The question is which of 15 crystals that contain lead reaches a minimum direct gap of 3.3 eV, with a tolerance of 0.1 eV. r2SCAN calculations in VASP test one candidate at a time. The crystal structures were relaxed beforehand with PBE. Each candidate comes with a known mean atomic mass:

| candidate | mean atomic mass (u) |
|---|---|
| NbInPb2O6 (P4/mmm) | 71.81 |
| SrZrTiPbO6 (I-4) | 52.99 |
| CaZrHfPbO6 (F-43m) | 61.30 |
| SnPb4Te2Se3 (Cm) | 143.96 |
| SrZrSnPbO6 (Pm) | 60.07 |
| ZrTi2Pb3O9 (Pm) | 63.50 |
| SnPbB2O6 (R-3) | 44.35 |
| SnPbTeS (R3m) | 121.39 |
| BaZrSnPbO6 (P4mm) | 65.05 |
| Pb2TeSe (R-3m) | 155.24 |
| Ta2Pb2O7 (Fd-3m) | 80.75 |
| HfTiPb2Se6 (Pmm2) | 111.46 |
| PbSbAsO6 (P312) | 55.54 |
| CaZr2PbO6 (P4/mmm) | 52.57 |
| Si5PbN8 (R-3m) | 32.83 |

Earlier results for crystals that contain lead show that those with a higher mean atomic mass mostly have a smaller minimum direct gap, and this guides the choice. SnPbB2O6 comes first. Its minimum direct gap is 4.3 eV. Since the value is too high, NbInPb2O6 follows, with its higher mean atomic mass of 71.81 u. The result is 2.1 eV. By a straight line through the last two results, the target lies at a mean atomic mass of roughly 56.83 u. Next is PbSbAsO6 (55.54 u), with a result of 2.8 eV. A linear estimate puts the target near a mean atomic mass of 43.92 u, so CaZr2PbO6, the nearest remaining at 52.57 u, comes next. The result is 3.3 eV. This crystal is the one that was looked for, so the search ends here.